Crystals that contain zirconium with a prescribed density

Calculations with PBEsol in VASP, done one candidate at a time, are used to find which of 9 crystals that contain zirconium has a density of 5.027 g/cm³ within 0.100 g/cm³. Each candidate's mean atomic mass, known beforehand, is given in the following table.

\begin{tabular}{lr}
\hline
candidate & mean atomic mass (u) \\
\hline
ZrSi3O8 (Pm) & 25.3 \\
SrCaZrMnO6 (Pmmm) & 37.0 \\
ZrHfO4 (R-3m) & 55.6 \\
ZrNbPd2Si4 (Pm) & 63.7 \\
ZrHfSi3Ge (Cm) & 71.1 \\
ZrTiCo4Si4 (C2/m) & 48.7 \\
ZrTiRuN3 (P3m1) & 47.0 \\
Zr4HfN5 (Immm) & 61.3 \\
ZrTi2WO8 (Pmmm) & 41.6 \\
\hline
\end{tabular}

Among crystals that contain zirconium, a higher mean atomic mass has mostly gone with a higher density in earlier results, and the search uses this to choose.

1. ZrTi2WO8 comes first. Its density is 6.126 g/cm³.
2. Since the result exceeds the target, SrCaZrMnO6 follows, its mean atomic mass being lower at 37.0 u. The result is 5.041 g/cm³.

The search ends here, since this crystal meets the target of 5.027 g/cm³.